The effective hole mass of WMoSe4 (P-6m2) depends on the biaxial strain in the (0001) plane. We look for the biaxial strain in the (0001) plane at which it equals 0.802 mₑ, within 0.009 mₑ. All runs use TASK in GPAW. Before these calculations, all structures had been relaxed with PBE+D3(BJ). Runs are possible only at the settings -1.6, -0.8, 0, +0.8 and +1.6 %.

Step 1: run at +1.6 %. The value is 0.709 mₑ. A first result below the target at the outermost setting leaves only one direction open. The search therefore turns to +0.8 % and finds 0.745 mₑ. A straight line through the last two runs reaches the target at about -0.47 %. The nearest available setting is -0.8 %. It gives 0.847 mₑ. From the last two points, a straight line predicts the target at roughly -0.09 %. We choose 0 %, which is closest. The result is 0.807 mₑ. The value matches the target within the tolerance. The search is complete after four runs.

The table that follows repeats each run described above. The runs are given in the order in which they were made.

| strain (%) | hole mass (mₑ) |
|---|---|
| 1.6 | 0.709 |
| 0.8 | 0.745 |
| -0.8 | 0.847 |
| 0 | 0.807 |